At which biaxial strain in the (11-20) plane does the strain normal to the plane of ZrCo6Ge6 (P6/mmm) reach 0.58 %, within 0.10 %? This is determined by calculations with PET-OMAD-S in UPET. Calculations can be carried out at -1.6, -0.8, +0.8 and +1.6 % and at no other settings.

Starting at +0.8 %, a value of -0.53 % is found. Because a crystal that is stretched in a plane usually gets thinner across it, and the value obtained so far is too low, the search was moved to -1.6 %. This run gave 1.11 %.

The linear estimate is about -0.82 %. Nearest setting: -0.8 %. Result: 0.54 %. The value is within the tolerance, and the search was stopped here, after three runs.